## Screening of films that contain carbon by ionisation energy

Among 10 films that contain carbon, the one with an ionisation energy of 5.18 eV, within 0.03 eV, was sought. The ionisation energy was calculated for one candidate at a time with PBEsol in GPAW. For each candidate, the mean nearest-neighbour distance is known from previous calculations and is shown in the table below.

| candidate | crystal structure | film | mean nearest-neighbour distance (Å) |
|---|---|---|---|
| MoSi3C4(11-20) | P3m1 | 4.6 Å | 1.839 |
| SnGeSiC(11-20) | R3m | 3.7 Å | 2.008 |
| Si3SnC4(11-20) | P3m1 | 8.0 Å | 1.871 |
| TiSiC2(11-20) | P3m1 | 8.1 Å | 1.880 |
| CO2(0001) | P3_121 | 6.1 Å | 1.316 |
| Ga2CS(11-20) | R3m | 5.3 Å | 2.057 |
| Si3C(100) | Pmn2_1 | 10.0 Å | 1.864 |
| SiSnC2(11-20) | R3m | 5.0 Å | 1.841 |
| Ca2Y2As2C(11-20) | P-6m2 | 4.2 Å | 2.554 |
| Ge3Sn2C(11-20) | P3m1 | 3.9 Å | 2.237 |

For films that contain carbon, earlier results indicate that the ionisation energy is mostly lower where the mean nearest-neighbour distance is larger. This was taken into account when the candidates were chosen.

The calculation for Ge3Sn2C(11-20), taken first, gave 4.59 eV. This result is too low, so a candidate with a smaller mean nearest-neighbour distance was taken next: SnGeSiC(11-20), with a mean nearest-neighbour distance of 2.008 Å. It gave 4.95 eV. By a linear estimate from the two latest results, the target corresponds to a mean nearest-neighbour distance of about 1.862 Å. The closest remaining candidate, Si3C(100) at 1.864 Å, yielded 4.86 eV. Against the rule of thumb, Si3C(100) led away from the target. The mean nearest-neighbour distance is thus not the sole factor, and further candidates were considered. As the value fell short of the target, MoSi3C4(11-20), whose mean nearest-neighbour distance is smaller at 1.839 Å, was calculated next and gave 5.16 eV. Since the result corresponds to the target of 5.18 eV, this crystal was taken as the one sought.